We calculate the transverse strain of HfTiNbN3 (P-3m1) with r2SCAN in VASP at several values of the strain along [0001] under uniaxial stress, and stop when it reaches 1.0 % within 0.1 %. At present the workflow accepts just the settings -3, -1.5, +1.5 and +3 %.

We begin with a run at −1.5 %, which gives 0.5 %. The result so far is too low. Since a crystal that is stretched in one direction usually shrinks across it, the search moves to −3 %, which gives 1.0 %. The result matches 1.0 % within the tolerance, and the search stops after two runs.